For AlIn7As6P2 (Pm), the pressure is sought at which the lattice parameter a equals 8.34 Å within 0.01 Å. All runs use PET-OMat-S in UPET 0.3.1. Runs exist for 0, 2, 4 and 6 GPa only.

The search begins at 0 GPa, with a result of 8.60 Å. It is known that pressure usually shortens the lattice parameters. With the current value too high, the next run uses 4 GPa and yields 8.41 Å. The last two runs, joined by a straight line, point to roughly 5.5 GPa. 6 GPa is the closest setting available and yields 8.34 Å. With that, the result lies within the tolerance, and the search stops after three runs.

All runs are collected in the following table, in the order carried out.

| pressure (GPa) | a (Å) |
|---|---|
| 0 | 8.60 |
| 4 | 8.41 |
| 6 | 8.34 |